Calculations with r2SCAN, run in VASP 6.6.1, are used to find the thickness of a film with (001) faces that brings the work function of PtW (Pmma) to 5.200 eV, allowing 0.002 eV either way. The structures used here come from an earlier relaxation with PBE, a different method from the one used for the values. Any answer has to come from a short list, since runs are available at 5, 10, 15 and 19.9 Å and nowhere in between.

We begin at 5 Å, which yields 5.105 eV.

The search began at an extreme setting, and the result came out too low. That leaves settings on one side only. Trying 15 Å next gives 5.206 eV.

With the target caught between the runs at 5 Å and 15 Å, the natural next step is 10 Å, between the two, which yields 5.200 eV.

Close enough to the target of 5.200 eV, that result ends the search.